## Finding the share of Ni replaced by Li that gives MgInNi2 (I4/mmm) a chosen lattice parameter c

At which share of Ni replaced by Li does the lattice parameter c of MgInNi2 (I4/mmm) reach 6.333 Å, within 0.020 Å? Calculations with PBE in VASP 6.6.1 answer this. Calculations are available only at the following settings: 0, 25, 50, 75 and 100 %.

The search begins at 0 %, where the result is 6.232 Å.

Since the first run already sat at one end of the range of settings and its value was too low, the remaining candidates all lie on one side of it. Of these, 50 % comes next, and it gives 6.337 Å.

The search therefore ends after two runs, since the result is within the tolerance.